# Finding the strain along [001] under uniaxial stress that gives Rb4Ca3CdCl12 (Im-3m) a target band gap

We search for the strain along [001] under uniaxial stress at which the band gap of Rb4Ca3CdCl12 (Im-3m) reaches 4.374 eV within 0.004 eV, computing each run with LDA in VASP 6.6.1. Runs are possible only at -0.75, 0, +0.75 and +1.5 %, and the search therefore stays within this set.

Starting at 0 %, we find 4.407 eV. The result exceeds the target. We test +0.75 % to learn which way the value moves and get 4.375 eV. The value falls within the tolerance. We stop the search.